The aim is to find the strain along [100] under uniaxial stress at which the maximum zone-centre phonon frequency without LO shift of BaAgSeF (P4/nmm) reaches 273 cm⁻¹, within 1 cm⁻¹, using PBEsol calculations in SIESTA 5.4.2. Runs are possible only at the following settings: 0, +1, +2 and +3 %.

The first run, at 0 %, gives 277 cm⁻¹. Starting from an end setting gave a result that is too high. The search therefore proceeds in the one direction left open, to +2 %, where the result is 269 cm⁻¹. Next, +1 % is chosen as the setting nearest to +1.0 %, where a straight line through the last two runs meets the target. It gives 271 cm⁻¹. At this point the search stops with no setting inside the tolerance. For the neighbours 0 % and +1 % the results enclose 273 cm⁻¹, and the nearer one is +1 %, with 271 cm⁻¹. Drawing a straight line between the two results gives about +0.7 % for the target.